Here the task is to find the thickness of a film with (110) faces that brings the minimum direct gap of InP (zinc blende) to 0.99 eV, with a tolerance of 0.04 eV. The runs are done with PBE in CP2K. The geometries used here come from an earlier relaxation with PBEsol, which is a different method. My calculations are limited to the following settings: 4.2, 10.4, 16.6 and 22.9 Å.

I begin at 4.2 Å, which gives 1.95 eV.

My first run used a setting at one end of the range, and the value came out too high. That leaves settings on one side only, so I try 16.6 Å next, which gives 1.05 eV.

Right direction, too small a step. Moving on to 22.9 Å, I find 0.96 eV.

The result lies within the tolerance of the target, so I am done after three runs.